Among crystals of space group P2_1/c: a crystal with a specified formation energy

Target: a formation energy of −2.296 eV/atom, within 0.070 eV/atom, among 10 crystals of space group P2_1/c. Each candidate is calculated in turn using SevenNet-0 in SevenNet. For each candidate, the volume per atom from earlier calculations is as follows.

```
candidate	volume per atom (Å³)
Rb2SrSnBr6	39.4
TaSN	13.5
BiPO4	12.8
MgGeN2	12.6
NiPdGe2	15.1
TaNO	10.9
CuF2	12.0
Al9Ru2	16.4
TiGeO4	10.2
Li3CuF6	10.0
```

The choice is guided by earlier results for crystals of space group P2_1/c: where the volume per atom is larger, the formation energy is mostly higher too.

The first candidate is CuF2, with a formation energy of −1.469 eV/atom.

Above target. Next is TiGeO4, whose volume per atom is smaller, at 10.2 Å³. It returns −2.320 eV/atom.

The search ends with this crystal, which meets the target after two runs.